For Si4GeSn3 (R3m), the biaxial strain in the (0001) plane is sought that gives a volume per atom of 25.306 Å³ to within 0.060 Å³. Each setting is evaluated with PET-MAD-S 1.6 in UPET. Calculations are available only at -1.6, -0.8, 0, +0.8 and +1.6 %, so the question can be answered only for these settings.

The search begins at 0 %, where the result is 25.589 Å³. Given that stretching a crystal usually gives it more volume, and that the present value is too high, the setting −0.8 % follows. Its result is 25.296 Å³. With this value inside the tolerance, no further runs are needed. From interpolation between the runs, a value of exactly 25.306 Å³ is expected at about −0.773 %.